Let us find, among 12 crystals of space group P4/mmm, one whose transverse speed of sound is 2.100 km/s within 0.070 km/s. We calculate the candidates one by one with PET-OMat-S in UPET. We start from the volume per atom of the candidates, which earlier calculations provide:

```json
[
  {"candidate": "ZrCoSi2", "volume per atom (Å³)": 14.30},
  {"candidate": "Zn3PtTeSe3", "volume per atom (Å³)": 20.12},
  {"candidate": "Ge2TeS", "volume per atom (Å³)": 24.02},
  {"candidate": "VAl2Fe4W", "volume per atom (Å³)": 12.06},
  {"candidate": "CoNi", "volume per atom (Å³)": 10.82},
  {"candidate": "HfTiN2", "volume per atom (Å³)": 10.78},
  {"candidate": "Al2PtIr", "volume per atom (Å³)": 14.26},
  {"candidate": "SrGaNO2", "volume per atom (Å³)": 12.88},
  {"candidate": "MnGa2Ru", "volume per atom (Å³)": 14.01},
  {"candidate": "MnFePt6", "volume per atom (Å³)": 15.02},
  {"candidate": "ZrTaC2", "volume per atom (Å³)": 12.03},
  {"candidate": "Y2Ga8Cu", "volume per atom (Å³)": 18.96}
]
```

For crystals of space group P4/mmm, earlier results show the volume per atom and the transverse speed of sound mostly moving in opposite directions, so a larger volume per atom suggests a lower transverse speed of sound. That guides our choice.

As a first try we take Al2PtIr. The calculated transverse speed of sound is 2.413 km/s.

Too high a result points to a larger volume per atom, and MnFePt6, at 15.02 Å³, is calculated next, yielding 2.092 km/s.

That is close enough. MnFePt6 gives 2.092 km/s, and the target of 2.100 km/s is met after two runs.